Calculations with PET-OMAD-S in UPET 0.3.1 are used to find the biaxial strain in the (001) plane at which the mean nearest-neighbour distance of NiPd2PtGe4 (Pm) equals 2.436 Å to within 0.001 Å. Only the settings -4.5, -3, -1.5 and 0 % were available for the runs.

The first run, at -1.5 %, gives 2.434 Å. It is known that stretching a crystal usually moves its atoms apart. With the present value too low, the next run therefore uses 0 %, which yields 2.439 Å. The search ends without a match. Between -1.5 % and 0 %, which are neighbours among the available settings, the result passes the target of 2.436 Å, yet both values stay outside the tolerance. Of the two, -1.5 % comes closest, at 2.434 Å, and linear interpolation places the target near -0.9 %.